The question is which strain along [110] under uniaxial stress brings the band gap of Zr3HfO8 (P-4m2) to 4.102 eV within 0.009 eV. It is answered by runs with PBEsol in VASP 6.6.1. Results can be obtained at -1, 0, +1 and +2 % only.

The first run is at 0 % and gives 4.074 eV. The result is too low, and one run cannot show the direction. So the next run is at +1 %, which gives 3.981 eV.

This moved the result away from the target. The next run goes the other way, to -1 %, and gives 4.097 eV. This lies within the tolerance. The search ends after three runs.